# Crystals that contain aluminium: identification of a crystal with a specified elastic constant C12

Target: elastic constant C12 of 52.04 GPa, within 4.00 GPa, among 12 crystals that contain aluminium. Method PET-OMat-S+D3(BJ), program UPET 0.3.1, one candidate per run.

For reference, the volume per atom of each candidate, known from previous calculations, is tabulated here.

```
candidate,volume per atom (Å³)
GaAlN2 (P3m1),10.953
YSc2AlN4 (P4/mmm),11.539
ScAlIn2N4 (R3m),11.213
Al5BiSb4 (R3m),29.712
ScAlCl6 (R3),23.989
AlIn4Sb3As2 (R3m),31.228
Al2SeS (P6_3mc),22.952
AlGa4P5 (R3m),20.186
AlInBi2 (P-4m2),35.307
Al2PN (R3m),14.784
Al3Ga5Te8 (P3m1),30.024
LiAlC (half-Heusler),9.534
```

In earlier results for crystals that contain aluminium, the elastic constant C12 is mostly lower where the volume per atom is larger. This was taken as a guide for the search among crystals that contain aluminium.

ScAlIn2N4 is calculated first: 131.76 GPa.

Too high. Next is Al3Ga5Te8, whose volume per atom is larger (30.024 Å³). Result: 16.63 GPa.

The target corresponds, by a straight line through the two latest results, to a volume per atom of about 24.238 Å³. ScAlCl6 is closest at 23.989 Å³. It gives 21.29 GPa.

This is too low, so a crystal with a smaller volume per atom is taken next: Al2PN, with 14.784 Å³. It gives 54.25 GPa.

This crystal is the one sought, and the search ends here.